At which biaxial strain in the (0001) plane does the density of HfTi4Se10 (P-3m1) reach 6.127 g/cm³, within 0.010 g/cm³? This is answered with PBE+D3(BJ) calculations in VASP. Runs are available only at -1.5, -0.75, 0, +0.75 and +1.5 %.

The first run, at 0 %, gives 6.054 g/cm³. The value is too low. Since stretching a crystal usually lowers its density, the next setting is -1.5 %, which gives 6.196 g/cm³.

A straight line through the last two runs reaches the target at about -0.77 %. The nearest available setting, -0.75 %, gives 6.125 g/cm³. The result lies within tolerance. Total: three runs.